The goal here is to find the biaxial strain in the (001) plane at which Ga2InSbN2 (Imm2) has an in-plane stress of 1.03 GPa, within 0.20 GPa. We answer this with MACE-MPA-0, using MACE. The runs can only be made at the following settings: -2, -1, +1 and +2 %.

The first run, at -1 %, gives -1.06 GPa. To correct a value that is too low, we use the fact that more stretching needs more tensile stress. This leads to +2 %, and the run gives 1.76 GPa.

A straight line through the last two runs reaches the target at about +1.2 %. The nearest available setting is +1 %, which gives 0.95 GPa. This is within the tolerance, so the search ends after three runs.

All runs described so far are summarised below, in the order in which they were performed.

| strain (%) | in-plane stress (GPa) |
|---|---|
| -1 | -1.06 |
| 2 | 1.76 |
| 1 | 0.95 |